## Target transverse strain of ZnIn4CdSe8 (C2): determination of the strain along [001] under uniaxial stress

The strain along [001] under uniaxial stress is sought at which ZnIn4CdSe8 (C2) has a transverse strain of 0.241 % within 0.020 %. Each run is a PET-MAD-S 1.6 calculation in UPET. Calculations are available only at -1, -0.5, +0.5 and +1 %.

Starting at -0.5 % gives 0.108 %. The current value is too low. It is known that a crystal that is stretched in one direction usually shrinks across it, so the search moves to -1 % and obtains 0.228 %. The target 0.241 % is met within the tolerance, which ends the search after two runs.